For Ag (fcc) we seek the share of Ag replaced by Au that brings its transverse speed of sound to 1.330 km/s, allowing a tolerance of 0.030 km/s. The calculations are run with PBEsol in the unnamed code. The calculations can be carried out only at the following settings: 0, 25, 50, 75 and 100 %.

We begin at 0 % and obtain 1.819 km/s. The opening run, at an extreme setting, gave too high a value. That leaves settings on a single side. Next is 50 %, with a result of 1.522 km/s.

A linear estimate from the last two runs puts the target at roughly 82 %. The nearest setting we can use is 75 %, and there the result is 1.326 km/s. The value is now close enough to 1.330 km/s, and no further runs are needed.